### Picking a candidate from crystals of four elements by formation energy

Among 8 crystals of four elements, we want one whose formation energy is −0.5981 eV/atom, within 0.1000 eV/atom. The formation energy is calculated for each candidate in turn, with r2SCAN in VASP 6.6.1. Earlier calculations give the following mean nearest-neighbour distance for each candidate.

```
candidate           mean nearest-neighbour distance (Å)
La2AlInO6 (R-3)                                  2.0332
NaBeAgF4 (P6_3)                                  1.7545
ZnCd2Co6Si3 (Cmmm)                               2.4055
LaSc2AlO6 (P-3m1)                                2.0971
Ti3Nb2VN6 (Amm2)                                 2.1222
Li8TiSnO8 (Amm2)                                 1.9030
Ba2LaAu3O7 (Pmmm)                                2.2258
Al2GaAsP2 (P3m1)                                 2.3780
```

Earlier work on crystals of four elements gives a useful rule of thumb: larger mean nearest-neighbour distance, mostly higher formation energy. That is what steers the next pick. Our first run is on ZnCd2Co6Si3, which gives −0.1400 eV/atom. Too high. Next is Al2GaAsP2, whose mean nearest-neighbour distance is smaller at 2.3780 Å, and it gives −0.6233 eV/atom. The search is done, since this crystal is the match. Total: two runs.